Finding a wanted elastic constant C44 among crystals of three elements

Which of 8 crystals of three elements has an elastic constant C44 of 23.5 GPa, to within 3.0 GPa? We calculate the elastic constant C44 one candidate at a time with r2SCAN+SOC in the unnamed code.

The table below lists the mean nearest-neighbour distance of each candidate, taken from earlier calculations.

| candidate | structure | mean nearest-neighbour distance (Å) |
|---|---|---|
| In4PN3 | P-43m | 2.2383 |
| Cs2SnCl6 | Fm-3m | 2.7335 |
| PdMoSi2 | P4/mmm | 2.5941 |
| PdRuSi2 | P4/mmm | 2.5556 |
| TaRuSb | half-Heusler | 2.6644 |
| NbRuSb | half-Heusler | 2.6681 |
| Sr3BiP | Pm-3m | 3.1193 |
| Al4PN3 | P-43m | 1.9916 |

Earlier work on crystals of three elements shows that their elastic constants C44 mostly fall as their mean nearest-neighbour distances grow, so the mean nearest-neighbour distance of a candidate is a fair guide to its elastic constant C44.

For TaRuSb, the first candidate, the elastic constant C44 is 78.8 GPa.

Too high, so we pick a larger mean nearest-neighbour distance. For Cs2SnCl6, with 2.7335 Å, we get 7.9 GPa.

That falls short. A crystal with a smaller mean nearest-neighbour distance is next, namely NbRuSb at 2.6681 Å, giving 71.8 GPa.

The search ends here without a match. Going by the results so far and the rule that guided the search, the crystal we want should have a mean nearest-neighbour distance between 2.6681 Å and 2.7335 Å, but none of the candidates we have not yet tried falls in that range. The closest result was that of Cs2SnCl6, at 7.9 GPa.